We are given 15 crystals that contain cobalt and need one with a density of 5.887 g/cm³, to within 0.200 g/cm³. Candidates are calculated one by one using PBE in VASP. The table gives the known mean atomic mass of the candidates.

| candidate | mean atomic mass (u) |
|---|---|
| AlCoNi (P3m1) | 48.20 |
| FeCoW2O8 (P2) | 50.87 |
| SrCaCo2O4 (I4/mmm) | 38.70 |
| Co3IrSi3Ge (R3) | 65.74 |
| CoNi6PtSi4 (Pm) | 59.88 |
| Mn2CoSn (F-43m) | 71.88 |
| GdCo2GeSn (I4mm) | 93.29 |
| MnCo2Ge (Heusler) | 61.36 |
| Ti2Ta2NbCo5 (P4/mmm) | 84.52 |
| CoGe2 (CdI2 type) | 68.06 |
| Ti4Ga2FeCo5 (Amm2) | 56.79 |
| Ti3CoSi3Ge (Pm) | 44.93 |
| ZrCoSi2 (P4/mmm) | 51.58 |
| TiCo2PtSi4 (Pm) | 59.14 |
| CoNi4Si10 (Immm) | 38.30 |

To guide the choice, we use a trend from earlier results for crystals that contain cobalt: those with a higher mean atomic mass mostly have a higher density. Starting with SrCaCo2O4, the calculation gives a density of 5.107 g/cm³. As the value falls short of the target, the next candidate should have a higher mean atomic mass. This is Ti3CoSi3Ge, at 44.93 u, which gives 5.146 g/cm³. To bring the value up, the next candidate has a higher mean atomic mass: ZrCoSi2 (51.58 u). It returns 5.963 g/cm³. That result matches the target of 5.887 g/cm³, and the search stops after three runs.